At which biaxial strain in the (001) plane does the density of Na2PtH4 (I4/mmm) reach 4.618 g/cm³, within 0.010 g/cm³? Calculations with PBEsol in VASP answer this. Runs can only be done at -1, 0, +1 and +2 %. Nothing in between is available.

The search begins at 0 %, with a result of 4.548 g/cm³.
We know that stretching a crystal usually lowers its density. With the value so far too low, the next setting to try is -1 %. It gives 4.615 g/cm³.
The target of 4.618 g/cm³ is met within the tolerance, and the search finishes after two runs.